Out of 16 crystals of space group Pmmn, we look for one with a maximum zone-centre phonon frequency without LO shift of 232 cm⁻¹, within 20 cm⁻¹, and compute the maximum zone-centre phonon frequency without LO shift one candidate at a time with MACE-MPA-0 in MACE 0.3.16.

Here is the mean atomic mass for all the candidates, known before we begin:

| candidate | mean atomic mass (u) |
|---|---|
| HfNbSi2 | 81.89 |
| Cs3AgGe4 | 99.64 |
| Pd4SiGe | 87.73 |
| Ag3Sn | 110.58 |
| HfNbN2 | 74.85 |
| ScBO3 | 20.75 |
| Sn2SeS | 87.11 |
| Ge2SeS | 64.07 |
| CaZnO2 | 34.36 |
| AlAg | 67.43 |
| HfPd4Si | 105.38 |
| TiTaC2 | 63.21 |
| HfNbO4 | 55.90 |
| Ni3Si2Ge | 50.81 |
| Pb2SeS | 131.36 |
| Hg2SeS | 128.05 |

We lean on a trend from earlier results. In crystals of space group Pmmn, the ones with a higher mean atomic mass mostly show a lower maximum zone-centre phonon frequency without LO shift, and that tells us where to look. We start with HfNbSi2, and its maximum zone-centre phonon frequency without LO shift comes out at 374 cm⁻¹. Too high. We move to a higher mean atomic mass and take Cs3AgGe4, whose mean atomic mass is 99.64 u. It gives 230 cm⁻¹. This crystal meets 232 cm⁻¹, and we need to look no further.